The runs below seek the pressure at which AlIr (CsCl type) has a Fermi velocity of 3.98 ×10⁵ m/s, within 0.01 ×10⁵ m/s. All of them were carried out with PBEsol in PySCF. The settings available for runs are 0, 2, 6 and 8 GPa, and each run uses exactly one of them.

The search begins at 8 GPa, where the result is 4.09 ×10⁵ m/s.

The search began at one end of the settings, where the result turned out too high. Only one direction was left open after that, and the following run, at 6 GPa, gave 4.06 ×10⁵ m/s.

From a straight line through the previous two points, the target should lie at about 0.7 GPa. The run at 0 GPa, the closest setting available, returns 3.93 ×10⁵ m/s.

A linear estimate from the last two runs places the target near 2.3 GPa, so the next run is made at the nearest available setting, 2 GPa. It yields 3.98 ×10⁵ m/s.

At 2 GPa the calculation gives 3.98 ×10⁵ m/s, close enough to 3.98 ×10⁵ m/s, and the search ends after four runs.